## Target uniaxial stress for TaCoIrRu (Pmmm) through adjustment of the strain along [100] under uniaxial stress

The question here is at which strain along [100] under uniaxial stress the uniaxial stress of TaCoIrRu (Pmmm) reaches -1.9 GPa, within 0.4 GPa. We answer it with PBEsol calculations in GPAW 26.7.0. We can run the calculation at -1.6, -0.8, +0.8 and +1.6 %, and at no other setting.

The search begins at -1.6 %, with a result of -4.0 GPa. The result so far is too low, and more stretching needs more tensile stress. On that basis the search continues with +0.8 %, which returns 2.0 GPa. The last two points, joined by a straight line, suggest about -0.76 %. We take the nearest available setting, -0.8 %, which gives -2.0 GPa. Since this is within the tolerance, we stop here.